We want to find the pressure at which the volume per atom of Pd3PtSi2Ge2 (Pm) reaches 15.05 Å³, within 0.03 Å³. To answer this, we run r2SCAN calculations in VASP. Keep in mind that runs are possible at 0, 2, 4 and 6 GPa and at no other settings.

Our starting point is 4 GPa. There the result is 15.20 Å³. The result is too high. Physics helps with the next choice here: pressure lowers the volume per atom. Following this, we move to 6 GPa, which gives 15.03 Å³. Since this falls within the tolerance, the search ends after two runs.